We look for a crystal among 11 crystals of space group I4mm with a formation energy of -1.588 eV/atom, to within 0.100 eV/atom. Each run covers one candidate, with PBEsol in Quantum ESPRESSO. Earlier calculations have already provided the mean nearest-neighbour distance of every candidate:

| candidate | mean nearest-neighbour distance (Å) |
|---|---|
| Cu2AgAuSn2 | 2.669 |
| ZrHfAlN3 | 2.106 |
| ZrSnPb2O6 | 2.141 |
| CuAgSn | 2.739 |
| SnPbSO2 | 2.355 |
| CaLaAlO4 | 2.044 |
| AlWMo | 2.671 |
| NbW2Si5Ge | 2.620 |
| Al3CuRu | 2.555 |
| Ba4ICl3F4 | 2.853 |
| CdIrSi3 | 2.510 |

The choice is guided by earlier results for crystals of space group I4mm: there, a larger mean nearest-neighbour distance mostly means a higher formation energy.

Cu2AgAuSn2 comes first and gives -0.051 eV/atom.

Since the value is too high, we pick SnPbSO2, whose mean nearest-neighbour distance is smaller at 2.355 Å. The result is -0.872 eV/atom.

The last two results, joined by a straight line, point to a mean nearest-neighbour distance near 2.081 Å. Among those left, ZrHfAlN3 at 2.106 Å is closest, and it gives -1.620 eV/atom.

With the target, -1.588 eV/atom, met, this is the crystal sought. The search ends after three runs.